The search concerns CaSb2O6 (P-31m) and asks which strain along [1-100] under uniaxial stress brings its band gap to 2.721 eV, within 0.007 eV. The answer is obtained from PBEsol calculations in VASP. Calculations are available only at 0, +0.75, +1.5 and +2.25 %.

Initially, a run is made at 0 %. It returns 2.814 eV.
A value that is too high at the very edge of the range leaves only one direction open. Accordingly, +0.75 % is tried next, with a result of 2.767 eV.
The last two results, joined by a straight line, point to about +1.48 %. The nearest available setting is used, at +1.5 %, and gives 2.717 eV.
This lies within the tolerance, and no further runs are required.